At which share of As replaced by P does the lattice parameter a of YAs (rock salt) reach 5.625 Å, within 0.010 Å? Calculations with PBEsol in VASP answer this. Values are available at 0, 33.3, 66.7 and 100 %. Other settings have no entries.

At 66.7 %, the first run gives 5.652 Å. The result is above the target. A second run at 0 % shows the direction. It gives 5.750 Å. By a straight line through the last two points, the target lies at about 85 %. Nearest setting: 100 %. Result: 5.603 Å. There is no setting within the tolerance. The target, 5.625 Å, lies between the results for 66.7 % and 100 %. No other setting falls between these two. Of the two, 100 % is closer, with 5.603 Å. A linear estimate for the target is about 85 %.

Below is the full list of runs, in the order they were made.

| share replaced (%) | a (Å) |
|---|---|
| 66.7 | 5.652 |
| 0 | 5.750 |
| 100 | 5.603 |